Which of 12 crystals of space group P4/mbm has a maximum zone-centre phonon frequency without LO shift of 314.02 cm⁻¹, within 20.00 cm⁻¹? Candidates are calculated one by one with MACE-MPA-0 in MACE. Below, the volume per atom of each candidate, taken from earlier calculations.

```
candidate  volume per atom (Å³)
Nb2MnB2                    11.4
ScAlO3                      9.6
La2Cu2Ag                   23.8
Al3Ge2                     17.9
NaSbO3                     11.9
Ga3Ge2                     19.7
Zn3Ge2                     17.9
Cs3CuF5                    23.8
LiHg2Si2                   19.9
MnCr2B2                     8.8
Cs3PtF5                    24.3
Y3Ag2                      26.5
```

In earlier results on crystals of space group P4/mbm, volumes per atom and maximum zone-centre phonon frequencies without LO shift mostly move in opposite directions: a larger volume per atom, a lower maximum zone-centre phonon frequency without LO shift. That guides the choice.

First up: Y3Ag2. Result: 124.62 cm⁻¹.

To bring the value up, the next candidate has a smaller volume per atom: La2Cu2Ag (23.8 Å³). It returns 159.97 cm⁻¹.

Joining the last two results by a straight line points to a volume per atom of roughly 12.0 Å³. NaSbO3 lies nearest with 11.9 Å³ and yields 748.73 cm⁻¹.

Linear estimate from the last two results: a volume per atom near 20.7 Å³. Of the remaining candidates, LiHg2Si2, at 19.9 Å³, comes nearest. Result: 313.78 cm⁻¹.

With this result, the crystal sought is identified.